**Thickness of a film with (110) faces needed for a given ionisation energy of HfC (zinc blende)**

For HfC (zinc blende), the thickness of a film with (110) faces is adjusted until the ionisation energy comes to 3.81 eV, within 0.03 eV. The ionisation energy is calculated with PBEsol in VASP. Runs are available only at 3.5, 7.1, 10.6 and 14.1 Å.

The first run, at 7.1 Å, gives 3.38 eV.

This is too low. One run does not show which way to go, so a second run is made at 14.1 Å. It gives 3.17 eV.

The value moved away from the target. So the next run is at 3.5 Å, in the other direction. It gives 3.82 eV.

This is within the tolerance of the target, so the search stops.